### The biaxial strain in the (001) plane at which Nb2MoO8 (Cmm2) has the wanted mean nearest-neighbour distance

Goal: find the biaxial strain in the (001) plane at which Nb2MoO8 (Cmm2) has a mean nearest-neighbour distance of 1.8983 Å (±0.0020 Å). All runs used WC in SIESTA. Runs are only available at 0, +1, +2 and +3 %.

At 0 % the result is 1.8622 Å. Since stretching a crystal usually moves its atoms apart and the value so far is too low, +1 % is the next setting to try. It gives 1.8743 Å.

A straight line through the last two runs reaches the target at about +3.0 %. The nearest available setting is +3 %, which gives 1.8985 Å. That is close enough, so the search stops after three runs.